**Biaxial strain in the (001) plane as a means of setting the volume per atom of KLaRu2O6 (I-42m)**

The following runs, performed with r2SCAN in VASP 6.6.1, seek the biaxial strain in the (001) plane that brings the volume per atom of KLaRu2O6 (I-42m) to 12.25 Å³, with a tolerance of 0.02 Å³. Calculations are available only at the following settings: -1.5, -0.75, 0, +0.75 and +1.5 %.

A first calculation at +1.5 % returns 12.37 Å³. So far the result is too high. It is known that stretching a crystal usually gives it more volume. The search therefore moves to +0.75 %, which yields 12.25 Å³. This value meets the target of 12.25 Å³ within the tolerance, which concludes the search.